Which of 12 crystals that contain aluminium has a density of states near the Fermi level of 0.33 states/eV per atom, within 0.01 states/eV per atom? The density of states near the Fermi level is calculated for one candidate at a time with r2SCAN in VASP. All structures used here had first been relaxed with rev-vdW-DF2. For all candidates the mean atomic mass is available in advance:

| candidate | structure | mean atomic mass (u) |
|---|---|---|
| Al2PN | P-3m1 | 24.74 |
| AlAgTe2 | R3m | 97.51 |
| AlCuTe2 | Amm2 | 86.43 |
| Al2CuAg | P4mm | 56.34 |
| AlPd3Pb2Br2 | Imm2 | 115.06 |
| AlB3Sb2N2 | Pmm2 | 41.37 |
| AlCuSe2 | Amm2 | 62.12 |
| AlAuH4 | Cmmm | 38.00 |
| AlPN2 | Pmma | 21.49 |
| AlBSbN | Pmm2 | 43.39 |
| AlGaB2N4 | P3m1 | 21.79 |
| Al2B2PN3 | Pmm2 | 18.57 |

For crystals that contain aluminium, earlier calculations indicate that the density of states near the Fermi level is mostly higher where the mean atomic mass is higher. The selection of candidates follows this trend.

Starting with AlCuTe2, one obtains 0.22 states/eV per atom.

The result falls short of the target. The next candidate is therefore AlPd3Pb2Br2, whose mean atomic mass is higher at 115.06 u, and it yields 0.34 states/eV per atom.

As the value meets the target of 0.33 states/eV per atom within the tolerance, the search ends with this crystal.